### A search by Young's modulus among crystals that contain phosphorus

The task: among 11 crystals that contain phosphorus, find a crystal with a Young's modulus of 155.0 GPa, within 6.0 GPa. MACE with MACE-MPA-0 calculates one candidate after another. We know the mean nearest-neighbour distance of each candidate from earlier calculations, and the table shows these values.

| candidate | mean nearest-neighbour distance (Å) |
|---|---|
| AlGa3In4P8 (P3m1) | 2.44 |
| Al3GaSbAs2P (Cm) | 2.45 |
| KScPBr (R3m) | 2.87 |
| AlInP6O18 (P1) | 1.56 |
| Al6GaAs6P (R3m) | 2.45 |
| InBAsP (Pmn2_1) | 2.15 |
| B5Sb2AsP2 (R3m) | 2.05 |
| Al3Ga3PN5 (Cm) | 1.96 |
| TaNb3P4 (C2/m) | 2.46 |
| KAg2PS4 (I-42m) | 2.34 |
| MnP2O6 (P-31m) | 1.78 |

To choose among the candidates, the search uses what earlier results show for crystals that contain phosphorus, namely that a larger mean nearest-neighbour distance mostly comes with a lower Young's modulus. Starting with Al3Ga3PN5, we find a Young's modulus of 196.0 GPa. Since the value is too high, we choose InBAsP, with a larger mean nearest-neighbour distance of 2.15 Å. The calculation gives 73.6 GPa. The last two points, on a straight line, place the target near a mean nearest-neighbour distance of 2.02 Å. We choose B5Sb2AsP2, whose mean nearest-neighbour distance of 2.05 Å comes closest, and obtain 153.2 GPa. So the search ends here, with the crystal it looks for.